Among 12 crystals of space group P2/m that contain selenium, one with a lattice parameter b of 3.935 Å (tolerance 0.040 Å) is sought. Candidates are calculated one by one using MACE-MPA-0+D3(BJ) in MACE 0.3.16. Values of mean atomic mass, available for all candidates, are given in the following table.

| candidate | mean atomic mass (u) |
|---|---|
| HfPtSe4 | 114.91 |
| Mo2SeS3 | 61.18 |
| TiPtSe2S2 | 77.50 |
| Bi2SeS2 | 112.21 |
| Bi2Te2Se | 150.43 |
| HfTeSe | 128.35 |
| HfSnSe2S2 | 86.54 |
| Sb4Te5Se | 120.40 |
| WMoTeSe3 | 107.38 |
| W2Se3S | 106.11 |
| Bi4Te4SeS | 145.74 |
| HfPtSe2S2 | 99.27 |

The choice of candidates follows a trend seen earlier for crystals of space group P2/m that contain selenium. Where the mean atomic mass is higher, the lattice parameter b is mostly larger as well.

Starting with Mo2SeS3, the calculated lattice parameter b is 3.199 Å. The value falls short of the target. Next is HfPtSe4, which has a higher mean atomic mass (114.91 u). Result: 3.731 Å. By a linear estimate the target corresponds to a mean atomic mass of about 135.51 u. The nearest remaining candidate, HfTeSe (128.35 u), gives 3.798 Å. Too low. Moving to a higher mean atomic mass, Bi4Te4SeS (145.74 u) is calculated and yields 4.254 Å. Search closed without a match. From the results so far and the rule guiding the search, the wanted crystal should have a mean atomic mass between 128.35 u and 145.74 u, yet none of the untried candidates falls in that range. The closest result was that of HfTeSe, at 3.798 Å.